We search 10 crystals that contain tellurium for a minimum direct gap of 1.043 eV, within 0.040 eV. Candidates are calculated one by one with r2SCAN+rVV10 in VASP 6.6.1. The geometries come from an earlier relaxation with r2SCAN+D3(BJ).

The table gives the known mean atomic mass of each candidate.

| candidate | mean atomic mass (u) |
|---|---|
| Mo3TeSeS4 (Cm) | 69.18 |
| ScBiSb2Te6 (R3m) | 126.31 |
| Al6Te2Se3S (Cm) | 57.17 |
| Te2C (Pbcn) | 89.07 |
| W2TeSe2S (Cm) | 114.21 |
| GaIn3Te4 (Pm) | 115.57 |
| Bi2As4Te8Se (Cm) | 121.16 |
| Sb4Te5Se (P2/m) | 120.40 |
| InSb3Te6 (Cm) | 124.57 |
| TeBr (C2/m) | 103.75 |

Earlier results for crystals that contain tellurium link the two properties: a higher mean atomic mass usually means a smaller minimum direct gap. We use this to choose.

1. We start with Sb4Te5Se, which gives 0.176 eV.
2. This lies below the target. We move to a lower mean atomic mass and pick Te2C (89.07 u). It gives 1.030 eV.

This crystal fits. No further candidate is needed.